Density across crystals of space group Pm-3n: locating a wanted value

Among 10 crystals of space group Pm-3n, we want one with a density of 9.21 g/cm³, give or take 0.30 g/cm³. The calculations use LDA in VASP and treat one candidate per run. To guide the choice, here is the mean atomic mass of every candidate, known before the search.

```
candidate	mean atomic mass (u)
Co	58.93
Nb3Sn	99.36
Pb	207.20
B	10.81
Nb3Pb	121.48
Fe	55.84
LaPd3S4	73.30
Pd	106.42
Sb	121.76
Be	9.01
```

The search is guided by a trend seen in earlier results for crystals of space group Pm-3n. Those with a higher mean atomic mass mostly also have a higher density. First up is Pd, with a result of 12.13 g/cm³. The result is above the target. We move to a crystal with a lower mean atomic mass, Fe at 55.84 u, and obtain 9.31 g/cm³. Since this matches 9.21 g/cm³ within the tolerance, the search ends with this crystal.